Among 10 films with (11-20) faces that contain oxygen, we search for one with a work function of 6.50 eV within 0.07 eV, calculating each candidate separately with PBEsol in the unnamed plane-wave code.

Before starting, we collect the mean nearest-neighbour distance of each candidate from earlier calculations in a table.

```
candidate       crystal structure    film  mean nearest-neighbour distance (Å)
Ag6TeO6(11-20)                R-3   5.1 Å                                 2.04
Mn2ZnO6(11-20)              P-31m   9.6 Å                                 1.79
SrZrO2(11-20)                 R3m   3.6 Å                                 2.14
InCuO2(11-20)                 R3m   5.1 Å                                 1.98
TiAlO3(11-20)                 R3c   5.0 Å                                 1.84
Ti6NO2(11-20)               P-31m   5.1 Å                                 1.99
MoGeO2(11-20)                R-3m   8.4 Å                                 2.05
W2CO(11-20)                  P3m1   4.4 Å                                 1.97
LiOsO3(11-20)                R-3c  10.2 Å                                 1.87
LaCoO3(11-20)                R-3c  10.8 Å                                 1.97
```

Among films with (11-20) faces that contain oxygen, earlier results show that the work function is mostly smaller where the mean nearest-neighbour distance is larger. This rule guides the search. Starting with LaCoO3(11-20), the calculation gives a work function of 4.89 eV. As the value falls short of the target, the next candidate should have a smaller mean nearest-neighbour distance. This is TiAlO3(11-20), at 1.84 Å, which gives 3.66 eV. Against the rule of thumb, the result for TiAlO3(11-20) moved away from the target, so mean nearest-neighbour distance is not all that counts. The search continues. To bring the value up, the next candidate has a smaller mean nearest-neighbour distance: Mn2ZnO6(11-20) (1.79 Å). It returns 6.45 eV. Here we have found the crystal in question, and no further run is needed.